Finding a crystal with a chosen maximum zone-centre phonon frequency without LO shift among crystals that contain scandium

Using MACE-MPA-0 in MACE, we work through 12 crystals that contain scandium, one at a time, in search of a maximum zone-centre phonon frequency without LO shift of 515.4 cm⁻¹ within 20.0 cm⁻¹. For each candidate, the mean nearest-neighbour distance is already known from earlier calculations:

```
candidate              mean nearest-neighbour distance (Å)
Sc2Al4FeGe2 (I4/mmm)                                 2.569
NaScO2 (R-3m)                                        2.231
ScPtSb (half-Heusler)                                2.761
KScZr2O6 (P4/mmm)                                    2.213
YSc6AlN8 (Pmm2)                                      2.222
La3Sc2TiO9 (Cmmm)                                    2.118
ScTaO4 (Pbcn)                                        1.982
Sc2AlGaS5O (Cm)                                      2.260
MgSc2C2 (P-6m2)                                      2.178
ScGaBi2O6 (R-3)                                      2.112
ScZnTl (P6_3/mmc)                                    2.833
ScAlO3 (Imma)                                        1.928
```

Among crystals that contain scandium, a larger mean nearest-neighbour distance mostly goes with a lower maximum zone-centre phonon frequency without LO shift, according to earlier results. The search uses this to pick the next candidate. The first candidate is ScZnTl, and its maximum zone-centre phonon frequency without LO shift comes out as 204.9 cm⁻¹. Since the result is too low, the next candidate has a smaller mean nearest-neighbour distance. We choose Sc2Al4FeGe2 (2.569 Å) and obtain 363.9 cm⁻¹. A linear estimate from the last two results places the target near a mean nearest-neighbour distance of 2.317 Å. The nearest remaining candidate is Sc2AlGaS5O (2.260 Å), which yields 531.8 cm⁻¹. This crystal meets the target of 515.4 cm⁻¹, and the search stops.